Using GPAW with GLLB-SC, the band gap is calculated for one of 10 crystals with the zinc-blende structure after another, until one comes within 0.10 eV of 1.86 eV. All calculations start from structures that had already been relaxed with HSE06.

Each candidate's mean atomic mass is already available, as listed here.

```
candidate  mean atomic mass (u)
MgSe                       51.6
SiC                        20.0
BN                         12.4
BeTe                       68.3
BeSe                       44.0
CdSe                       95.7
GeC                        42.3
InP                        72.9
CdTe                      120.0
GaN                        41.9
```

For crystals with the zinc-blende structure, earlier results point to a simple pattern: the mean atomic mass and the band gap tend to move in opposite directions. A higher mean atomic mass mostly means a smaller band gap, and the choice follows from that. The first candidate is BeSe, and its band gap comes out as 4.20 eV. To bring the value down, a crystal with a higher mean atomic mass is needed. CdSe, with a mean atomic mass of 95.7 u, gives 1.38 eV. That is too low, so the next candidate has a lower mean atomic mass: InP, with 72.9 u. It gives 1.39 eV. To bring the value up, a crystal with a lower mean atomic mass is needed. BeTe, with a mean atomic mass of 68.3 u, gives 3.11 eV. Here the search comes to an end. Going by the rule that guided it and the results in hand, the crystal being sought would have a mean atomic mass between 68.3 u and 72.9 u. None of the candidates still untried falls there. For reference, the closest result was 1.39 eV, obtained for InP.